Goal: an effective electron mass of 0.722 mₑ (within 0.007 mₑ) for BiSCl (Pnma), to be reached by adjusting the strain along [010] under uniaxial stress. All runs used PBE+D3(BJ) in VASP 6.6.1. We could run the calculations at -4.5, -3, -1.5 and 0 %, and at no other settings.

The first run, at 0 %, gave 0.788 mₑ. The result of the first run, made at an end of the range of settings, was too high. That left only the settings on one side. -1.5 % was tried next and gave 0.724 mₑ. This result was close enough to the target of 0.722 mₑ, within the tolerance, and the search was finished.